Aim of this series: the share of Zr replaced by Nb giving ZrN (rock salt) a volume per atom of 11.0 Å³ within 0.1 Å³, found from runs with SevenNet-0 in SevenNet. We could run the calculations at 0, 25, 50, 75 and 100 %, and at no other settings.

Started at 50 %. Result: 11.8 Å³. Too high. With only one point the direction was not known, so a second run followed at 100 %, giving 11.0 Å³. The result lay within the tolerance, so the search stopped there.